Worked exercise: searching crystals of space group Pmc2_1 for a given band gap

There are 14 candidates, all of them crystals of space group Pmc2_1. We want one with a band gap of 0.208 eV, accurate to 0.050 eV. The calculations use LDA, run in GPAW 26.7.0. All crystal structures had been optimized with rev-vdW-DF2 before the calculations.

The table below gives the known mean atomic mass of every candidate.

| candidate | mean atomic mass (u) |
|---|---|
| TiWO5 | 44.53 |
| PbSnS2 | 97.51 |
| GeSnSeS | 75.59 |
| WMoO6 | 46.97 |
| GeSnO2 | 55.83 |
| MoCl2O2 | 39.77 |
| HfWO5 | 63.19 |
| GeSnTeS | 87.75 |
| Ge2TeS | 76.23 |
| Sn2TeSe | 111.00 |
| Pb2TeSe | 155.24 |
| WMoTe3S | 115.77 |
| Sn2AsI | 109.81 |
| GeSnTe2 | 111.63 |

We can use a trend found in earlier results for crystals of space group Pmc2_1. In these crystals, the band gap is mostly smaller where the mean atomic mass is higher. That guides our choice. A first calculation for GeSnSeS yields a band gap of 0.444 eV. The result exceeds the target. The next candidate should have a higher mean atomic mass. We take GeSnTeS, whose mean atomic mass is 87.75 u, and obtain 0.187 eV. This is within the tolerance. So this crystal is the one we were looking for.